## Finding the biaxial strain in the (0001) plane that gives Sr6GaN5 (P6_3/mcm) a chosen band gap

At what biaxial strain in the (0001) plane does the band gap of Sr6GaN5 (P6_3/mcm) come to 0.31 eV, within 0.01 eV? To answer this, we carried out PBEsol calculations with Quantum ESPRESSO. The setting can take only the values 0, +1, +2 and +3 %, and no other values were available for the calculations.

A first run at +1 % gives 0.28 eV.

This falls short of the target. A second run, at 0 %, is needed to see which way the value moves, and it gives 0.24 eV.

The linear estimate based on the last two runs is about +1.7 %. At +2 %, the nearest setting available, the result is 0.31 eV.

This is within the tolerance of the target, and the search ends here.